Target band gap among crystals that contain zinc

Goal: a band gap of 1.47 eV ± 0.20 eV among 13 crystals that contain zinc. Candidates are calculated one by one (rSCAN, GPAW). Structures: relaxed with PBEsol before these calculations.

The table gives the known mean atomic mass for every candidate.

| candidate | structure | mean atomic mass (u) |
|---|---|---|
| MgZnO2 | P4/mmm | 30.42 |
| Zn3Te2Se | P-3m1 | 88.39 |
| LaZnGa | P-6m2 | 91.34 |
| Zn3Se2S | Cmc2_1 | 64.36 |
| ZnS | wurtzite | 48.72 |
| Zn4AlGa7 | Amm2 | 64.71 |
| ZnAg | R-3m | 86.62 |
| Zn3CdSe4 | Pm | 78.05 |
| Mg3ZnO4 | C2/m | 25.29 |
| HfZnCdPd | Pmmm | 115.67 |
| Zn3CdTe4 | Pm | 102.37 |
| ZnAl4CdO8 | F-43m | 29.55 |
| MgZnCdO3 | P3m1 | 41.68 |

Among crystals that contain zinc, a higher mean atomic mass has mostly gone with a smaller band gap in earlier results, and the choice follows this. The first run, for Zn3Te2Se, gives 0.00 eV. Too low. Next is Zn3Se2S, whose mean atomic mass is lower (64.36 u). Result: 2.25 eV. The last two results, joined by a straight line, point to a mean atomic mass near 72.69 u. Zn3CdSe4, at 78.05 u, comes nearest and gives 1.56 eV. This is the crystal sought. The search took three runs.